# Finding the biaxial strain in the (0001) plane that gives NaYSe2 (R-3m) a wanted elastic constant C11

For NaYSe2 (R-3m), we look for the biaxial strain in the (0001) plane that brings the elastic constant C11 to 94.85 GPa, within 0.50 GPa. Each setting is calculated with PBEsol, using Quantum ESPRESSO. Only the following settings can be run: -2.4, -1.6, -0.8 and 0 %.

Run 1 is at -2.4 %. It gives 101.85 GPa. First run: extreme setting, value too high. Only the settings on one side remain, so -1.6 % comes next. Result: 98.46 GPa. From the last two results, a straight line meets the target at roughly -0.75 %. The run at -0.8 %, the closest available, gives 95.18 GPa. Since this lies within the tolerance, the setting is accepted and the search ends.

Below is the full list of runs, in the same order as they were made.

```
strain (%)	C11 (GPa)
-2.4	101.85
-1.6	98.46
-0.8	95.18
```